Here is the search for an electron affinity of 4.714 eV, within 0.100 eV, among 14 films that contain oxygen. Each candidate was calculated in turn with PBEsol+D3 in SIESTA. All structures had been relaxed beforehand with PBEsol. From calculations done before, the band gap of each candidate is as follows:

```
candidate        crystal structure                    film  band gap (eV)
ZnGeO3(11-20)                  R3c                   7.5 Å           1.20
GaBiO3(11-20)                  R3c                   8.3 Å           2.26
Al2O3(11-20)                  R-3c                   4.8 Å           2.91
MgZn5O6(10-10)                P31m                   9.7 Å           1.74
AlInO3(11-20)                  R3c                   5.2 Å           1.67
SiO2(0001)                  P3_221                   9.1 Å           3.78
LaGaO3(11-20)                 R-3c                  11.1 Å           2.74
Na2ZnSnO4(010)                C2/m                   6.3 Å           1.32
CdSe2O5(001)                  C2/c                  10.4 Å           3.05
KBrO3(11-20)                     –  12 Å, O at the surface           3.88
La2SO2(11-20)                P-3m1                   8.0 Å           2.47
GaInO3(001)                   C2/m                  11.8 Å           0.54
K2SBr2O5(11-20)                  –  12 Å, S at the surface           3.04
LiAlO2(001)               P4_12_12                   4.7 Å           3.54
```

Earlier results for films that contain oxygen show that those with a larger band gap mostly have a smaller electron affinity, so I used that to guide the choice. I started with GaInO3(001), which gave 5.900 eV. To bring the value down, I chose AlInO3(11-20), with a larger band gap of 1.67 eV, and it gave 4.799 eV. Since this is within the tolerance, this crystal is the answer, found after two runs.